Finding the pressure at which AlIn6Sb4P3 (R3m) reaches a target mean nearest-neighbour distance

I looked for the pressure that brings the mean nearest-neighbour distance of AlIn6Sb4P3 (R3m) to 2.640 Å, within 0.001 Å, using PET-OMat-S in UPET and trying one setting after another. Runs are possible only at 0, 0.5, 1 and 1.5 GPa, so that is the set of settings to choose from.

At 0 GPa, the first calculation came out at 2.665 Å. The value so far was too high, and since pressure usually brings the atoms closer together, the next setting had to lie on the side that corrects this. I chose 0.5 GPa, which gave 2.656 Å. Drawing a straight line through the last two results puts the target at roughly 1.39 GPa. The closest setting I could use was 1.5 GPa, and there the result was 2.640 Å. Since this lies within the tolerance, the search was complete after three runs.

All of the runs described so far are listed below, from first to last.

```
pressure (GPa)  mean nearest-neighbour distance (Å)
0                                             2.665
0.5                                           2.656
1.5                                           2.640
```